Finding the biaxial strain in its plane that gives W3Se5S (single layer) a chosen minimum direct gap

Here the task is to find the biaxial strain in its plane that brings the minimum direct gap of W3Se5S (single layer) to 1.67 eV, with a tolerance of 0.01 eV. The runs are done with PBEsol in GPAW. My calculations are limited to the following settings: 0, +0.5, +1 and +2 %.

The first run, at +1 %, gives 1.60 eV.

This falls short of the target. To see which way the value moves, I add a run at +0.5 % and get 1.67 eV.

That meets the target 1.67 eV within the tolerance, and I stop.